This section records a search for the biaxial strain in the (001) plane that brings the mean nearest-neighbour distance of NaTaO3 (cubic perovskite) to 2.1309 Å, with a tolerance of 0.0010 Å. All runs use LDA in GPAW. Calculations are available only at the following settings: 0, +1, +2 and +3 %.

A first calculation at 0 % gives 2.1165 Å.

Because stretching a crystal usually moves its atoms apart, a value that is too low points the search towards +1 %, where the result is 2.1239 Å.

A linear estimate based on the last two runs gives about +1.9 %. Taking the nearest available setting, +2 %, the result is 2.1315 Å.

This value is acceptable, being within the tolerance, and the search concludes with three runs in all.